### Target mean nearest-neighbour distance for Sr2TiNbO6 (P4/mmm), varying the biaxial strain in the (100) plane

Goal: find the biaxial strain in the (100) plane at which the mean nearest-neighbour distance of Sr2TiNbO6 (P4/mmm) reaches 2.140 Å, within 0.001 Å. Calculations with PET-OMAD-S in UPET 0.3.1 answer this. The settings open to us are limited to 0, +1.5, +3 and +4.5 %.

A first calculation at 0 % yields 2.121 Å. Stretching a crystal usually moves its atoms apart. With the current value too low, that points to +1.5 %, which gives 2.131 Å. Drawing a straight line through the last two results puts the target near +2.9 %. Next run at +3 %, the nearest available, gives 2.140 Å. Close enough to 2.140 Å, and the search stops here.